Here we search for the pressure that gives LiTa2AgS6 (Cmmm) a change in volume per atom of -1.804 %, with a tolerance of 0.200 %, by running rev-vdW-DF2 calculations in CP2K 2026.2. Runs are available at 1.5, 3, 4.5 and 6 GPa and at no other settings.

Our starting point is 3 GPa, which gives -3.301 %. This falls short of the target. To find out which way to move, we make a second run at 4.5 GPa, which gives -4.763 %. A linear estimate from the last two runs points to about 1.5 GPa. The nearest setting available is 1.5 GPa, and there the result is -1.719 %. This lies within the tolerance, so we are done.

Below is the full list of runs from the steps above, kept in the order in which they were made.

```
pressure (GPa)	change in volume (%)
3	-3.301
4.5	-4.763
1.5	-1.719
```